Finding a crystal with a given maximum zone-centre phonon frequency without LO shift among crystals of space group P4/mmm

The search covers 12 crystals of space group P4/mmm, with the goal of a maximum zone-centre phonon frequency without LO shift of 134.6 cm⁻¹ within 20.0 cm⁻¹. One candidate at a time is calculated with PBEsol, run in VASP.

For each candidate, the bulk modulus has been computed before. The following table lists these values.

| candidate | bulk modulus (GPa) |
|---|---|
| ZrMoN2 | 306 |
| ZrMoCN | 299 |
| Ca6SiSnO2 | 63 |
| Ta2WMo3 | 265 |
| SrCuO2 | 123 |
| MnCoNi6 | 214 |
| SnPbTe2 | 47 |
| MgTaPt2 | 181 |
| Ti3Cu2Mo | 151 |
| K3I2Br | 16 |
| NaAgF2 | 62 |
| LaSc2S4Cl | 60 |

In earlier results for crystals of space group P4/mmm, candidates with a higher bulk modulus have mostly had a higher maximum zone-centre phonon frequency without LO shift. This is used here to narrow the choice.

1. We begin with Ca6SiSnO2, for which the calculation gives 365.6 cm⁻¹.
2. The value is above the target. The next candidate therefore has a lower bulk modulus: K3I2Br, at 16 GPa, gives 136.3 cm⁻¹.

Its result matches the target of 134.6 cm⁻¹ within the tolerance, so the search stops after two runs with this crystal.